The task is to find the biaxial strain in the (0001) plane for which the in-plane stress of SiGe3 (P3m1) equals 2.918 GPa, allowing 0.300 GPa. Runs are done with r2SCAN in GPAW 26.7.0. We are restricted to -1.5, -0.75, +0.75 and +1.5 %. Any other setting cannot be run.

At −0.75 % the result is −1.560 GPa. As the value is too low and more stretching needs more tensile stress, the search moves to +0.75 %. This gives 1.437 GPa. From a linear estimate the target lies at about +1.49 %. The run at +1.5 %, as near as is available, gives 2.794 GPa. Inside the tolerance, so search finished. Total: three runs.